**Selection of a crystal from films that contain indium for a set surface energy**

Among 9 films that contain indium, a crystal with a surface energy of 2.5 J/m², to within 0.1 J/m², was sought. Candidates were calculated one after another with PET-OMat-S, using UPET.

The following table records the mean nearest-neighbour distance of the candidates, taken from calculations made earlier.

\begin{tabular}{lrrr}
\hline
candidate & crystal structure & film & mean nearest-neighbour distance (Å) \\
\hline
InN(001) & rock salt & 9.3 Å & 2.3286 \\
Lu2InPd2(100) & P4/mbm & 3.8 Å & 2.6958 \\
AlGa2In2P5(11-20) & R3m & 7.9 Å & 2.3965 \\
InSbTe3(010) & Cc & 8.2 Å & 2.8042 \\
Sc3InN4(010) & C2/m & 4.9 Å & 2.1810 \\
AlGaIn3Sb5(11-20) & R3m & 4.5 Å & 2.7421 \\
GaInSbN(11-20) & R3m & 9.7 Å & 2.1745 \\
YSc2In2N5(110) & I4mm & 7.0 Å & 2.2508 \\
AlGaInN3(010) & Cm & 4.9 Å & 1.8954 \\
\hline
\end{tabular}

Among films that contain indium, a larger mean nearest-neighbour distance had been found mostly to go with a lower surface energy in earlier results. The search made use of this trend.

For Lu2InPd2(100), the first candidate, the calculated surface energy was 1.2 J/m².

The value lay below the target, so the search moved to a smaller mean nearest-neighbour distance. For Sc3InN4(010), with 2.1810 Å, the calculation gave 2.5 J/m².

The value agreed with the target of 2.5 J/m², so this crystal was taken as the one sought.